### The minimum direct gap of crystals that contain silicon: a screening for a target value

Out of 14 crystals that contain silicon, one is sought whose minimum direct gap equals 1.2 eV within 0.2 eV. The minimum direct gap is computed candidate by candidate with WC in GPAW. The atomic positions and cell shapes had been optimised with r2SCAN in advance. The mean atomic mass is already known for every candidate. The table below lists it.

```json
[
  {"candidate": "Si2GeSnO8", "structure": "P3", "mean atomic mass (u)": 31},
  {"candidate": "Zr2SiGeO8", "structure": "I-4", "mean atomic mass (u)": 34},
  {"candidate": "Si5GeSn2", "structure": "Cmm2", "mean atomic mass (u)": 56},
  {"candidate": "Si5GeN8", "structure": "Pm", "mean atomic mass (u)": 23},
  {"candidate": "TiSiO4", "structure": "P-3m1", "mean atomic mass (u)": 23},
  {"candidate": "SnSiO4", "structure": "R-3m", "mean atomic mass (u)": 35},
  {"candidate": "SnSiO4", "structure": "P-3m1", "mean atomic mass (u)": 35},
  {"candidate": "Si4SnC5", "structure": "Cm", "mean atomic mass (u)": 29},
  {"candidate": "SiGe5", "structure": "P3m1", "mean atomic mass (u)": 65},
  {"candidate": "Si5GeP8", "structure": "Cc", "mean atomic mass (u)": 33},
  {"candidate": "Si4PbC5", "structure": "Cm", "mean atomic mass (u)": 38},
  {"candidate": "SiO2", "structure": "P4_12_12", "mean atomic mass (u)": 20},
  {"candidate": "Si5Ge", "structure": "I-4m2", "mean atomic mass (u)": 36},
  {"candidate": "LiSi2N3", "structure": "Cmc2_1", "mean atomic mass (u)": 18}
]
```

In crystals that contain silicon, the minimum direct gap and the mean atomic mass have mostly varied in opposite directions in earlier results. The search relies on this tendency when choosing candidates. Si2GeSnO8 is calculated first. The result is 3.5 eV. This result is too high. A crystal with a higher mean atomic mass is taken next. This is Si5GeSn2, with a mean atomic mass of 56 u, and it gives 0.2 eV. The result is below the target. Moving to a lower mean atomic mass leads to Si4PbC5, whose mean atomic mass is 38 u. The calculation gives 1.1 eV. This crystal meets the target of 1.2 eV within the tolerance. Three runs were needed in total.